This report tracks a search for the pressure that brings the change in volume per atom of MoTeO6 (P4/mbm) to −3.305 % within 0.300 %, using r2SCAN in VASP. At present, runs can be done only at 5, 10, 15 and 20 GPa.

Run 1 at 10 GPa gives −5.897 %. This is too low, and one run does not show which way to go, so a second run follows at 20 GPa. It gives −9.992 %.

A linear estimate from the last two runs puts the target near 3.7 GPa. We run at 5 GPa, the closest available setting, and get −3.288 %. This is close enough to the target, and the search ends after three runs.